Goal: find, among 10 crystals of space group I-4m2, a crystal whose minimum direct gap is 0.7 eV give or take 0.1 eV. Method: r2SCAN, code: VASP, one crystal per run. Before these calculations, all structures had been relaxed with PBE. For every candidate we already know the mean atomic mass. It is listed below.

```
candidate   mean atomic mass (u)
LaTaSi2O8                  42.00
ScSnSe2I                   89.70
Al4GaP5                    33.25
Zn5TeSe2S2                 67.66
SiGe2                      57.78
LuNbSi2O8                  37.67
ZnCd2S3                    64.40
Pb5Te2S3                  138.74
Mg5TeSe4                   56.50
ZrHfGe2O8                  45.25
```

Earlier results for crystals of space group I-4m2 show that those with a higher mean atomic mass mostly have a smaller minimum direct gap. We use this to guide the choice among the candidates.

Our first calculation is for ZnCd2S3: 1.7 eV. That is too high, so next we take a crystal with a higher mean atomic mass: ScSnSe2I, whose mean atomic mass is 89.70 u. It gives 0.9 eV. Above target, so we go to Pb5Te2S3, whose mean atomic mass is higher at 138.74 u. Result: 0.8 eV. The result lies within the tolerance, so this crystal is the one we wanted.